We asked at which biaxial strain in the (001) plane the volume per atom of Y6ScAlN8 (C2/m) reaches 13.19 Å³, to within 0.02 Å³, and answered this with PBEsol calculations in VASP. The setting can take only the values -1, -0.5, 0, +0.5 and +1 %, and no other values were available for the calculations.

Starting at +0.5 %, we obtain 13.29 Å³. Our value is too high. We know that stretching a crystal usually gives it more volume, so the next setting to try is 0 %, and it yields 13.20 Å³. That result lies within the tolerance, so the search stops after two runs.